**Finding the share of Si replaced by Ti at which SiO2 (P3_121) reaches a target band gap**

The question addressed here is which share of Si replaced by Ti brings the band gap of SiO2 (P3_121) to 7.617 eV, to within 0.100 eV, and it is answered by a series of HSE06 calculations with VASP 6.6.1. The structures used here were not relaxed in the present calculations but had previously been relaxed with PBEsol. Runs are available at 0, 33.3, 66.7 and 100 % and at no other setting.

Starting at 100 %, we obtain 5.063 eV.
The extreme setting used in the first run produced a value that was too low, which leaves only one side of the range open. The run with 33.3 % follows and gives 6.092 eV.
Since the previous step was in the right direction but too short, we proceed to 0 %, where the result is 7.671 eV.
With this value inside the tolerance, the search is complete after three runs.
If the runs are interpolated, the setting at which the value is exactly 7.617 eV comes to about 1.1 %.